Screening sheets that contain selenium for a target interlayer binding energy

We ask which of 11 sheets that contain selenium has an interlayer binding energy of 0.2154 J/m², within 0.0080 J/m², and calculate the interlayer binding energy one candidate at a time with LDA in VASP.

Earlier calculations give the layer spacing of each candidate, as the table lists.

| candidate | form | layer spacing (Å) |
|---|---|---|
| Sb2TeSe2 | parallel, Se over Te | 9.4015 |
| WSe2 | turned 180°, Se over a hollow | 6.5747 |
| GaSe | turned 180°, Se over Se | 8.5456 |
| MoSe2 | turned 180°, Se over a hollow | 6.4825 |
| ZrSeS | parallel, Se over Se | 5.8183 |
| PbSe | parallel, Pb over a hollow | 3.9616 |
| NbSe2 | turned 180°, Se over Se | 6.7303 |
| Bi2Te2Se | parallel, Te over Se | 10.9130 |
| PtSe2 | parallel, Se over a deeper Se | 4.8546 |
| NbSeS | parallel, Se over a hollow | 6.0265 |
| WSeS | parallel, S over W | 6.2140 |

Earlier results for sheets that contain selenium show that those with a larger layer spacing mostly have a lower interlayer binding energy. This guides the choice of candidates.

For MoSe2, the first candidate, we obtain an interlayer binding energy of 0.1626 J/m². The value falls short, so we move to PtSe2, with a smaller layer spacing of 4.8546 Å. It returns 0.3251 J/m². A linear estimate from the last two results suggests a layer spacing of about 5.9536 Å. Among those left, NbSeS is nearest, at 6.0265 Å. Its result is 0.3052 J/m². The result exceeds the target. We therefore pick WSeS, whose layer spacing is larger at 6.2140 Å, and obtain 0.2082 J/m². With this result the search finds its crystal and stops after four runs.